**Which crystal fits? A target density among crystals of the Cu3Au type**

Which of 11 crystals of the Cu3Au type has a density of 10.0 g/cm³, within 0.4 g/cm³? We calculate the density for one candidate at a time. Each run uses r2SCAN in VASP 6.6.1. The mean atomic mass is already known for each candidate. The table lists it.

```
candidate  mean atomic mass (u)
AuSn3                    138.28
Ni3Au                     93.26
ScIn3                     97.35
Mn3Fe                     55.16
NbRh3                    100.41
Fe3Si                     48.91
Cu3Pd                     74.26
Ir3Pb                    195.96
Ti3Cu                     51.79
CaPb3                    165.42
Au3Rh                    173.45
```

Among crystals of the Cu3Au type, a higher mean atomic mass mostly goes with a higher density. This is known from earlier results. It guides the choice of candidates. The first calculation is for Ti3Cu. It gives 5.5 g/cm³. We are below the target. Next is NbRh3, with a higher mean atomic mass of 100.41 u. Its result is 11.5 g/cm³. A straight line through the last two results puts the target at a mean atomic mass of about 88.25 u. Of the remaining candidates, Ni3Au comes nearest, with 93.26 u. It gives 12.6 g/cm³. Against the rule of thumb, Ni3Au moved the result away from the target. So the mean atomic mass does not explain everything. The search continues. We are above the target. Next is Mn3Fe, with a lower mean atomic mass of 55.16 u. Its result is 8.9 g/cm³. The last two results give a linear estimate. The target should lie at a mean atomic mass of about 66.49 u. Among those left, Cu3Pd is closest at 74.26 u. It yields 9.9 g/cm³. This is the crystal we were looking for. The search stops here.